### Finding a target minimum direct gap within crystals that contain iodine

Which of 11 crystals that contain iodine has a minimum direct gap of 2.78 eV, within 0.20 eV? I calculate the minimum direct gap with LAK in VASP, one candidate at a time. The crystal structures had been relaxed with PBEsol before these calculations. Below, the candidates are listed with their known mean atomic mass.

```
candidate                  mean atomic mass (u)
NaIO2F2 (Cmcm)                             36.6
CsPbI3 (cubic perovskite)                 144.2
Li3ICl2 (I4/mmm)                           36.4
Tl2Ge2I3Br3 (Cm)                          117.4
NaICl2O2 (Cmcm)                            42.1
CaMgAsI (Pmm2)                             66.6
NaInICl (P4/mmm)                           75.0
CaLi4Se2I2 (P4/mmm)                        53.3
NaLiICl (P4/mmm)                           48.1
Tl4PbI6 (Pbam)                            162.4
Cs6I4O (R-3c)                             120.1
```

For crystals that contain iodine, a higher mean atomic mass has mostly gone with a smaller minimum direct gap in earlier results, and this guided my choice. NaIO2F2 comes first, and its minimum direct gap is 4.97 eV. That is too high, so I take a crystal with a higher mean atomic mass next: NaInICl, with 75.0 u. It gives 1.17 eV. From a straight line through the last two points, the target should lie at a mean atomic mass of about 58.7 u. Among the remaining crystals, CaLi4Se2I2 at 53.3 u is closest. It gives 2.91 eV. This is the crystal I was looking for.